# Worked example: searching crystals that contain magnesium for a target band gap

We are looking for a band gap of 3.598 eV, within 0.100 eV, among 12 crystals that contain magnesium. The band gap is calculated for one crystal at a time, with vdW-DF-cx in VASP. A relaxation with PBE provided the crystal structures for these calculations.

For every candidate the mean atomic mass is already known. Here it is:

```
candidate	structure	mean atomic mass (u)
MgZn	Pmma	44.8
MgSnAs2	R3m	73.2
MgTiO3	R-3	24.0
MgZnO2	Cm	30.4
MgCuO2	Cm	30.0
MgTi2ZnO6	R3	28.1
Mg2TiGeO6	R3	26.5
Mg2Zn3O5	R3m	32.5
Mg2GeSnO6	R3	33.6
SrCa2MgSn2	Pmn2_1	71.6
SrMgTeSe	R3m	79.6
Mg2SiGeO6	R3	24.5
```

Earlier results for crystals that contain magnesium show that those with a higher mean atomic mass mostly have a smaller band gap. We use this to guide the choice.

As a first try we take MgSnAs2. The calculated band gap is 0.000 eV.

This is too low, so a crystal with a lower mean atomic mass is chosen next: Mg2TiGeO6, with a mean atomic mass of 26.5 u. It gives 3.133 eV.

Since the result is too low, MgTiO3 comes next. Its mean atomic mass of 24.0 u is lower. The calculation gives 3.554 eV.

This crystal fits the target, and the search is done.